The question addressed here is which of 8 crystals that contain silver reaches a maximum zone-centre phonon frequency without LO shift of 178.3 cm⁻¹, allowing a deviation of 10.0 cm⁻¹. Candidates were calculated singly with PBEsol+D3 in SIESTA. For each candidate, the volume per atom has already been calculated. These values are collected below.

```
candidate             volume per atom (Å³)
AgI (wurtzite)                        32.3
AgCl (rock salt)                      19.8
AlAgSeS (I2_12_12_1)                  22.0
AgBiPCl (R3m)                         22.4
AgAuS (Cmcm)                          18.3
NaAgBr2 (R-3m)                        23.8
NaAgF2 (R-3m)                         13.3
Ag2SiF6 (Fm-3m)                       12.0
```

Within crystals that contain silver, the volume per atom and the maximum zone-centre phonon frequency without LO shift have mostly moved in opposite directions in earlier results, those with a larger volume per atom having a lower maximum zone-centre phonon frequency without LO shift. The next candidate is chosen accordingly.

The first candidate is AgAuS, whose maximum zone-centre phonon frequency without LO shift comes out as 272.7 cm⁻¹. To lower the result, a candidate with a larger volume per atom is needed. AlAgSeS, at 22.0 Å³, gives 450.5 cm⁻¹. The result for AlAgSeS does not follow the expected trend and moves away from the target. The volume per atom is therefore only a partial guide, and further candidates are considered. As the result exceeds the target, the search moves to a larger volume per atom. The next candidate, AgI (32.3 Å³), yields 140.0 cm⁻¹. The next candidate is NaAgBr2, selected for its smaller volume per atom of 23.8 Å³, since the previous value was too low. Its result is 181.5 cm⁻¹. This crystal meets the target within the tolerance and is the one sought.